Using VASP 6.6.1 with PBEsol, we search for the pressure at which Na3SbS3 (R3c) reaches a lattice parameter c of 7.732 Å, within 0.040 Å. Calculations are available only at the following settings: 0, 2, 4 and 6 GPa.

The first run, at 0 GPa, gives 8.116 Å. The value so far is too high. Since pressure usually shortens the lattice parameters, the next setting should lie on the side this indicates, so we try 2 GPa. It gives 7.747 Å. That is close enough to 7.732 Å, and the search stops after two runs.